Here it is shown how the biaxial strain in the (010) plane can be found at which the volume per atom of Al2InP3 (Pmm2) equals 22.187 Å³ to within 0.050 Å³. Each run is a calculation with PBE in VASP. The choice of settings is limited, since a run can be set up only at -3.6, -2.4, -1.2 and 0 %.

A value of 22.529 Å³ is found in the first run, which is made at 0 %.

So far the result is too high. It is known that stretching a crystal usually gives it more volume. Accordingly, -2.4 % is tried next, and 21.813 Å³ is obtained.

By a linear estimate through the last two points, about -1.1 % would be needed. The run is therefore made at -1.2 %, the nearest available setting, and gives 22.164 Å³.

This is within the tolerance, so the search is complete.